### A screen of crystals of three elements for a chosen effective electron mass

To find a crystal with an effective electron mass of 1.92 mₑ (tolerance 0.07 mₑ) among 15 crystals of three elements, we calculated candidates individually with r2SCAN in the unnamed code.

Below, the candidates are listed together with their minimum direct gap, taken from earlier calculations.

```
candidate  structure  minimum direct gap (eV)
AlGa4Sb5         R3m                     0.54
ZrGeO4        Pmn2_1                     2.66
NaLiSe2         P3m1                     0.72
AlGa5N6         P3m1                     2.61
CsSb4F13         I-4                     5.45
Li8Te3O        Pm-3m                     2.13
MgHgTe2        I-42d                     1.24
Cd5Se4S          R3m                     1.05
SnSiO4        P6_3mc                     3.76
Na2MoO4         Cmcm                     4.90
CaCu2S2        P-3m1                     1.62
Ga6AsN5         P31m                     1.44
ZnWN2       P6_3/mmc                     1.80
Cs3AlF6        Fm-3m                     7.39
SrAg2O2     I4_1/amd                     1.79
```

The choice of the next candidate was based on earlier results for crystals of three elements, in which a larger minimum direct gap mostly accompanies a larger effective electron mass.

Starting with SnSiO4, we obtain an effective electron mass of 0.51 mₑ. With the value below the target, we turned to CsSb4F13, whose minimum direct gap is larger at 5.45 eV, giving 1.89 mₑ. Since its value matches the target of 1.92 mₑ within the tolerance, this crystal is the one that was looked for.